Which crystal should we pick? The candidates are 12 crystals that contain zinc. The goal is a formation energy of −0.583 eV/atom, within 0.070 eV/atom. We compute the formation energy of each candidate separately, with SevenNet-l3i5 in SevenNet 0.13.0. We already know the mean nearest-neighbour distance of every candidate from earlier calculations. Here they are.

```json
[
  {"candidate": "ZnSnN2 (R3m)", "mean nearest-neighbour distance (Å)": 2.0711},
  {"candidate": "Mg3Zn4CdO8 (R-3m)", "mean nearest-neighbour distance (Å)": 2.1558},
  {"candidate": "MgZnO2 (Pm)", "mean nearest-neighbour distance (Å)": 1.9942},
  {"candidate": "HfZnO3 (Cm)", "mean nearest-neighbour distance (Å)": 1.9871},
  {"candidate": "MgZn4CdO6 (Cm)", "mean nearest-neighbour distance (Å)": 2.0124},
  {"candidate": "Zn3Cd2Te2S3 (R3m)", "mean nearest-neighbour distance (Å)": 2.4806},
  {"candidate": "ZnGa2O4 (spinel)", "mean nearest-neighbour distance (Å)": 2.0084},
  {"candidate": "Zn3Cd2O5 (Imm2)", "mean nearest-neighbour distance (Å)": 2.0486},
  {"candidate": "MgZnO2 (P-4m2)", "mean nearest-neighbour distance (Å)": 1.9948},
  {"candidate": "La6ZnSnC2 (P4/mmm)", "mean nearest-neighbour distance (Å)": 2.8231},
  {"candidate": "Zn5Hg2TeS6 (R3m)", "mean nearest-neighbour distance (Å)": 2.4220},
  {"candidate": "ZnPb5Se2S4 (C2/m)", "mean nearest-neighbour distance (Å)": 2.7109}
]
```

In earlier results for crystals that contain zinc, mean nearest-neighbour distance and formation energy mostly rise together. So we pick candidates by their mean nearest-neighbour distance.

Our first calculation is for MgZn4CdO6. It gives −1.551 eV/atom.

With the result below the target, the search moved to Zn3Cd2Te2S3, whose mean nearest-neighbour distance is larger at 2.4806 Å, and obtained −0.551 eV/atom.

So this is the crystal that matches the target of −0.583 eV/atom. The search ends.